Screening crystals that contain niobium for a target value of formation energy

The question here is which of 13 crystals that contain niobium has a formation energy of -1.0765 eV/atom, within 0.0800 eV/atom. The formation energy is calculated with PBEsol in Quantum ESPRESSO, for one candidate at a time. Earlier calculations provide the mean nearest-neighbour distance for every candidate, as collected below.

| candidate | structure | mean nearest-neighbour distance (Å) |
|---|---|---|
| Li5NbO5 | C2/m | 1.954 |
| Sr3NbGaO7 | I4mm | 2.083 |
| Na2NbPO6 | R32 | 1.773 |
| HfNbMo2N4 | P2/m | 2.189 |
| ZrNbC2 | P4/mmm | 2.269 |
| Ti3NbN4 | Pm-3m | 2.128 |
| NbFe6Pb6 | P6/mmm | 2.750 |
| TiNbSi4 | F222 | 2.532 |
| Ta2Nb5N7 | C2/m | 2.164 |
| TiNb4N5 | C2/m | 2.140 |
| NbCrSi | P-62m | 2.459 |
| TaNbAg2O6 | R-3 | 2.060 |
| Li2TaNbO6 | Amm2 | 1.895 |

The candidates are chosen with a rule drawn from earlier results for crystals that contain niobium, in which those with a larger mean nearest-neighbour distance have mostly shown a higher formation energy.

We begin with Sr3NbGaO7, for which the calculation gives -2.7822 eV/atom. Since the result falls short of the target, we turn to a larger mean nearest-neighbour distance and take NbCrSi, with 2.459 Å, which gives -0.5492 eV/atom. A straight line through the last two results puts the target at a mean nearest-neighbour distance of about 2.370 Å. Of the candidates left, ZrNbC2 comes nearest, with 2.269 Å, and it gives -0.7846 eV/atom. The value is above the target, and the next candidate is therefore Ta2Nb5N7, whose mean nearest-neighbour distance of 2.164 Å is smaller. Its result is -1.1972 eV/atom. Joining the last two results by a straight line suggests a mean nearest-neighbour distance of about 2.195 Å for the target. Among the crystals not yet calculated, HfNbMo2N4, with 2.189 Å, lies nearest, and its result is -1.0282 eV/atom. The value lies within the tolerance, so this is the crystal the search was meant to find.